This entry seeks the biaxial strain in the (0001) plane at which Ag3AuI4 (P3m1) has a density of 7.09 g/cm³. A deviation of 0.01 g/cm³ is accepted. The runs use PBE+D3(BJ) in VASP. Runs are available only at the following settings: -1.5, -1, -0.5 and 0 %.

Starting at 0 % gives a value of 6.95 g/cm³.

The result up to now is too low. The relevant fact is that stretching a crystal usually lowers its density. This points toward -1 %. At -1 % the value is 7.05 g/cm³.

A linear estimate from the last two runs puts the target near -1.40 %. The run is made at -1.5 %, the closest setting. The result is 7.09 g/cm³.

This value counts as a match for the target of 7.09 g/cm³. The search ends here.